Search over biaxial strain in the (0001) plane for a target density in Al2GaInP4 (R3m)

The biaxial strain in the (0001) plane is sought at which Al2GaInP4 (R3m) has a density of 3.389 g/cm³ (tolerance 0.009 g/cm³). Runs are done with GFN1-xTB in tblite. Calculations are restricted to the settings -3, -2, -1 and 0 %.

At −1 %, the first calculation yields 3.360 g/cm³. Status: the value is too low. It is known that stretching a crystal usually lowers its density. Setting −3 % lies on the side this indicates, and its result is 3.456 g/cm³. A straight line through the two latest points meets the target near −1.6 %, so −2 % is chosen. Result: 3.407 g/cm³. The search stops here without a result inside the tolerance. The target, 3.389 g/cm³, falls between the values from the neighbouring settings −2 % and −1 %. Setting −2 % gives the closest value, 3.407 g/cm³. By linear interpolation, the target would be reached at about −1.6 %.